On the strain along [100] under uniaxial stress at which ZrTiN2 (C2/m) attains a set volume per atom

Target: a volume per atom of 10.583 Å³ for ZrTiN2 (C2/m), within 0.010 Å³, reached by adjusting the strain along [100] under uniaxial stress. Each run is a PBEsol calculation in VASP. Runs are restricted to the settings -4.5, -3, -1.5 and 0 %.

The first run is made at 0 %. Result: 10.648 Å³.

The value so far is too high. Since stretching a crystal usually gives it more volume, −3 % was run next. It gave 10.510 Å³.

A straight line through the last two runs reaches the target at about −1.4 %. The nearest available setting, −1.5 %, gives 10.578 Å³.

This is close enough to the target. The search was completed in three runs.